Finding the share of Ga replaced by Al at which GaInN2 (P3m1) attains a chosen lattice parameter a

This section concerns the share of Ga replaced by Al needed for the lattice parameter a of GaInN2 (P3m1) to reach 3.3526 Å, within a tolerance of 0.0030 Å. I ran r2SCAN calculations in the unnamed plane-wave code at successive settings. Calculations can be carried out only at the following settings: 0, 33.3, 66.7 and 100 %.

I started the search at 0 %, which gave 3.3593 Å.

Starting from an extreme setting gave a value that was too high. With every remaining setting on one side, 33.3 % was tried next, and the result was 3.3421 Å. Neither 0 % nor 33.3 % brought the result within the tolerance, although these adjacent settings bracket the target of 3.3526 Å. The best of the two is 0 %, at 3.3593 Å. By linear interpolation, the target would be met at approximately 13 %.